To find a crystal among 9 crystals of space group P4/nmm that contain fluorine with a band gap of 8.094 eV, within 0.200 eV, the candidates were calculated one by one with PBE0@PBE, using GPAW. These calculations were based on structures that had earlier been relaxed with PBE.

The table below gives the mean atomic mass of every candidate, which was known beforehand.

```
candidate	mean atomic mass (u)
SrAgOF	57.6
BaClF	63.9
YTeF	78.5
CaAgOF	45.7
BaCdBiF	119.4
SrZnPF	50.7
AgPbOF	87.5
SrClF	47.4
CaClF	31.5
```

In selecting candidates, I relied on the trend found earlier for crystals of space group P4/nmm that contain fluorine: those with a higher mean atomic mass mostly showed a smaller band gap. Starting with SrAgOF, the band gap was found to be 2.258 eV. Since the result was too low, the next candidate was chosen with a lower mean atomic mass. This was CaClF (31.5 u), which gave 8.202 eV. This crystal met the target within the tolerance, which concluded the search after two runs.